To find a crystal among 15 crystals of two elements whose effective electron mass equals 0.32 mₑ within 0.03 mₑ, we calculated the effective electron mass candidate by candidate using r2SCAN+D3(BJ) in VASP 6.6.1. For each candidate, the band gap obtained in earlier calculations is given in the table below.

| candidate | band gap (eV) |
|---|---|
| AlTe (C2/m) | 1.782 |
| Sb2S3 (R-3m) | 0.543 |
| GeO2 (P6_222) | 3.978 |
| SnF4 (I4/mmm) | 4.066 |
| PI3 (P6_3) | 2.233 |
| H2O (P4_2nm) | 6.395 |
| CdTe (zinc blende) | 1.210 |
| SnO (Cmce) | 1.639 |
| HSe (P4_12_12) | 2.705 |
| In2Se3 (Pnma) | 1.251 |
| CdCl2 (P-4m2) | 3.442 |
| AlSe (P-6m2) | 1.541 |
| SnSe2 (P6_3mc) | 0.769 |
| BaO (P4/nmm) | 3.995 |
| InS (P6_3/mmc) | 1.296 |

Earlier results for crystals of two elements show that those with a larger band gap mostly also have a larger effective electron mass, and this trend guided the choice among the candidates.

The search started with HSe, whose effective electron mass comes out as 0.89 mₑ.

The value exceeds the target, and we therefore selected Sb2S3, whose band gap of 0.543 eV is smaller. Its calculation gives 0.22 mₑ.

Going by a linear estimate through the last two results, the target lies at a band gap near 0.866 eV. Among the remaining crystals, SnSe2 is closest with 0.769 eV, and it gives 0.30 mₑ.

This candidate is accordingly the crystal in question, which brought the search to an end.